Finding the strain along [100] under uniaxial stress at which ScGaN2 (P-4m2) reaches a target band gap

Here is how I found the strain along [100] under uniaxial stress at which ScGaN2 (P-4m2) has a band gap of 2.974 eV, to within 0.009 eV. All runs were done with G0W0@PBEsol in VASP. The geometries come from an earlier relaxation with PBEsol, not from these calculations. Bear in mind that the calculations can be set up at 0, +1.5, +3 and +4.5 % and at no other settings.

I started at +3 % and got 2.858 eV.
It was too low, and without a second point I had no idea which way to go, so I ran +4.5 % as well, giving 2.788 eV.
Drawing a straight line through the last two results puts the target at roughly +0.5 %. The closest setting I could use was 0 %, and there the result was 2.971 eV.
Since this lies within the tolerance, the search was complete after three runs.